We search 13 crystals that contain nitrogen for a band gap of 3.91 eV, allowing a tolerance of 0.20 eV. Each candidate is treated individually with GPAW 26.7.0 at the WC level. The crystal structures were relaxed beforehand with PBEsol.

The table below lists the previously known mean atomic mass of each candidate.

```
candidate,structure,mean atomic mass (u)
Sn3N4,P31c,59
GaB3P2N2,Amm2,24
GeSn5N8,Pm,56
AlGa2PN2,P3m1,38
HfTi3V2N6,Pmm2,42
Mg2SiGeN4,Pc,26
ZrHfCrN3,I4mm,61
Si5GeN8,I-4,23
RuWN2,P6_3/mmc,78
LiFeN,P6_3mc,26
AlGaAsN,Pmm2,46
BN,zinc blende,12
Si2GeSn3N8,Pm,43
```

As earlier results for crystals that contain nitrogen show, candidates whose mean atomic mass is higher usually have a band gap that is smaller. The search is steered by this trend.

The initial candidate, ZrHfCrN3, returns a band gap of 0.00 eV.

The result being too low, the search proceeds to Si5GeN8, whose mean atomic mass of 23 u is lower. It returns 3.58 eV.

This result is too low, so a crystal with a lower mean atomic mass is chosen next: BN, with a mean atomic mass of 12 u. It gives 4.39 eV.

After three runs, no crystal satisfying the criterion was identified. The closest result is 3.58 eV for Si5GeN8. According to the guiding rule and the data collected, the sought crystal should exhibit a mean atomic mass between 12 u and 23 u, and none of the candidates not yet examined lies there.